Finding the biaxial strain in the (0001) plane that gives ZrPCl (P3m1) the wanted volume per atom

For ZrPCl (P3m1), which biaxial strain in the (0001) plane gives a volume per atom of 22.296 Å³ within 0.090 Å³? Calculations with PBE+D3(BJ) in GPAW 26.7.0 answer this. The run grid is fixed at -2.4, -1.2, 0, +1.2 and +2.4 %. Points between these settings cannot be run.

Run 1 at 0 % gives 22.763 Å³. The last result was too high. The next step follows because stretching a crystal usually gives it more volume. It is -1.2 %, which gives 22.335 Å³. The target was 22.296 Å³. This result is within the tolerance, so the search stops.